**Screening crystals that contain tantalum by their maximum zone-centre phonon frequency without LO shift**

In this example we ask which of 16 crystals that contain tantalum has a maximum zone-centre phonon frequency without LO shift of 296.4 cm⁻¹, within 20.0 cm⁻¹. The maximum zone-centre phonon frequency without LO shift is calculated for one candidate at a time, using r2SCAN in VASP 6.6.1.

We start from earlier calculations, which provide the volume per atom of each candidate. The following table summarizes them.

```
candidate  structure  volume per atom (Å³)
TaSi2           Fddd                  14.6
TaGe2         I4/mmm                  16.2
TaAg            Cmmm                  17.5
Ti3TaGe2        I4mm                  16.2
MgTa       CsCl type                  18.3
ZrTaCN        P4/mmm                  11.7
HfTaN2         P-6m2                  11.0
TaGe2B          P3m1                  17.1
TaNbC2        P4/mmm                  11.2
Ta3Si          Pm-3n                  16.6
HfTaGe2       P4/mmm                  18.7
Ba2TaGaO6      Fm-3m                  13.1
ZrTaSe2        P-6m2                  21.8
TaP        rock salt                  16.1
HfTa3C4        Pm-3m                  11.4
HfTaC2        P4/mmm                  11.7
```

It helps to know a trend seen in earlier results for crystals that contain tantalum: a larger volume per atom usually comes with a lower maximum zone-centre phonon frequency without LO shift. We rely on this trend when picking candidates. We begin with Ba2TaGaO6. Its maximum zone-centre phonon frequency without LO shift comes out as 794.0 cm⁻¹. The result exceeds the target. Following the rule of thumb, we move to a larger volume per atom and calculate ZrTaSe2, whose volume per atom is 21.8 Å³. The result is 286.9 cm⁻¹. Since the value lies within the tolerance, this is the crystal we set out to find. In total the search required two runs.